Our target is a maximum atomic spin moment of 3.046 μB, within 0.100 μB, among 9 films that contain nickel. Candidates are calculated one at a time with r2SCAN in the unnamed code. Before the calculations reported here, each structure was relaxed with PBEsol. The following table collects the density of states near the Fermi level for each candidate, as obtained in earlier calculations.

\begin{tabular}{lrrr}
\hline
candidate & crystal structure & film & DOS within 0.2 eV of the Fermi level (states/eV per atom) \\
\hline
Ni5Pd(100) & C2/m & 7.5 Å & 1.015 \\
CoNiCu4(11-20) & R-3m & 3.8 Å & 0.536 \\
MnFeNiPt(11-20) & R3m & 8.0 Å & 0.679 \\
CoNiPd2(110) & Pmm2 & 8.5 Å & 0.929 \\
InCo3Ni3Pd2(11-20) & – & 8 Å, In at the surface & 0.901 \\
Ni4Pd2Pt3(001) & – & 12 Å, Pd at the surface & 1.089 \\
Fe2NiRu(110) & P4/mmm & 6.3 Å & 0.920 \\
NiCuPd2(110) & – & 8 Å, Cu at the surface & 0.953 \\
MnCoNiPd(110) & – & 8 Å, Co at the surface & 0.604 \\
\hline
\end{tabular}

For films that contain nickel, earlier results indicate that the maximum atomic spin moment is mostly smaller where the density of states near the Fermi level is higher. We rely on this when choosing candidates.

We begin with Ni4Pd2Pt3(001), whose maximum atomic spin moment comes out at 0.938 μB. The result falls short of the target, which points to a lower density of states near the Fermi level. We therefore take MnFeNiPt(11-20) (0.679 states/eV per atom) and obtain 4.065 μB. To bring the result down, we pick a crystal with a higher density of states near the Fermi level, namely InCo3Ni3Pd2(11-20) (0.901 states/eV per atom), and obtain 2.095 μB. None of the candidates left untried has a density of states near the Fermi level between 0.679 states/eV per atom and 0.901 states/eV per atom, which is where the results and the search rule place the crystal we want. We therefore close the search without a match. Of all the crystals computed, InCo3Ni3Pd2(11-20) came nearest, at 2.095 μB.